Setting the maximum zone-centre vibration frequency of Cs2PtCl4 (P4/mmm) by share of Cl replaced by I

Target: a maximum zone-centre vibration frequency of 318 cm⁻¹ for Cs2PtCl4 (P4/mmm), within 5 cm⁻¹. Setting: share of Cl replaced by I. Method: PBEsol in the unnamed plane-wave code. Runs can be done only at 0, 50, 75 and 100 %, and at no other settings.

First up is 100 %, giving 187 cm⁻¹.

Run one used an extreme setting, and its value was too low. That leaves settings on one side only, and 75 % comes next, giving 286 cm⁻¹.

Right direction, but still short of the target. The next run is further along, at 50 %, and gives 318 cm⁻¹.

This result is within tolerance, and the search is done.